**Search over biaxial strain in the plane normal to [001] for a target band gap of ZrSiO4 (I4_1/amd)**

This search looked for the biaxial strain in the plane normal to [001] that brought the band gap of ZrSiO4 (I4_1/amd) to 4.55 eV, within 0.03 eV, using PBEsol calculations in the unnamed code. No runs were possible at settings other than -3.21, 0, +0.99, +1.11 and +2.5 %.

The first calculation was done at 0 % and gave 4.71 eV. The value was above the target. With only one run the direction was unknown, so a second run followed at +1.11 %, giving 4.61 eV. The last step went the right way but not far enough, so the next run was at +2.5 %, further on. It gave 4.47 eV. Between the adjacent settings +1.11 % and +2.5 %, the result passed through 4.55 eV without either value landing within the tolerance. The recorded best was +1.11 %, with 4.61 eV. On a straight line between the two results, the target would be reached at about +1.71 %.